## Electron affinity among films that contain iodine

For 12 films that contain iodine, the electron affinity is not yet known. The crystal that reaches 2.42 eV, within 0.08 eV, is located by calculating the candidates successively with PBE in VASP 6.6.1. Earlier calculations provide the band gap for every candidate. These values are given in the following table.

| candidate | crystal structure | film | band gap (eV) |
|---|---|---|---|
| KIO4(001) | I4_1/a | 9.7 Å | 2.50 |
| BiSI(010) | Pnma | 6.2 Å | 1.60 |
| CsI(110) | rock salt | 8.3 Å | 3.20 |
| KTlI2(110) | P4/mmm | 15.3 Å | 2.46 |
| Na3I2Cl(11-20) | P-3m1 | 6.6 Å | 3.07 |
| SrI2(100) | Pnma | 6.3 Å | 3.99 |
| Ca4AsPI2(010) | C2/m | 6.5 Å | 0.71 |
| AgBiAsI(11-20) | P3m1 | 4.3 Å | 1.19 |
| Li4ICl3(10-10) | – | 14 Å, I at the surface | 3.49 |
| LiI(110) | rock salt | 17.0 Å | 3.79 |
| Ba6SiGeI4(010) | Fdd2 | 10.7 Å | 0.40 |
| Li2HIO(001) | Pnma | 6.6 Å | 3.92 |

The choice follows a trend seen in earlier results for films that contain iodine, in which a larger band gap mostly goes with a smaller electron affinity.

The first candidate is Li2HIO(001), for which the electron affinity comes out as 2.08 eV.

A smaller band gap is called for, as the last value was too low. For Li4ICl3(10-10), with a band gap of 3.49 eV, the calculation gives 2.20 eV.

The last two results, joined by a straight line, suggest a band gap of about 2.70 eV. Among the candidates not yet calculated, KIO4(001) (2.50 eV) is closest. It gives 5.34 eV.

Drawing a straight line through the last two points, one expects the target at a band gap of roughly 3.42 eV. CsI(110), with 3.20 eV, lies nearest to this and yields 1.76 eV.

According to a linear estimate, a band gap of approximately 3.07 eV should meet the target. The nearest of the remaining crystals is Na3I2Cl(11-20), whose band gap is 3.07 eV, and the calculation gives 2.47 eV.

The search thus ends with this crystal, whose value matches the target of 2.42 eV within the tolerance.